Biaxial strain in the (110) plane and the density of ZnHgSiSe2S2 (P-4)

In this example, runs with PBEsol in GPAW 26.7.0 are made at different settings of biaxial strain in the (110) plane until the density of ZnHgSiSe2S2 (P-4) lies within 0.02 g/cm³ of 5.14 g/cm³. The admissible settings are -3, -1.5, 0, +1.5 and +3 %, and no values between them are computed.

A first calculation at +1.5 % gives 5.26 g/cm³. So far the value is too high. It is known that stretching a crystal usually lowers its density. The search therefore moves to +3 %, with the result 5.14 g/cm³. The result lies within the tolerance of the target value, and the search stops after two runs.